### Finding the right pressure for the change in volume per atom of Ca2TiSnO6 (P4/mmm)

Our aim was to tune the pressure until the change in volume per atom of Ca2TiSnO6 (P4/mmm) came within 0.20 % of -3.00 %. All runs were done in Quantum ESPRESSO with PBEsol. Only the settings 3, 6, 9 and 12 GPa were possible for the runs.

At 9 GPa, the result is -4.52 %.

The result is too low. With only one point the direction is unclear, so we checked 6 GPa as well: -3.13 %.

That lies within the tolerance of the target, so no more runs are needed.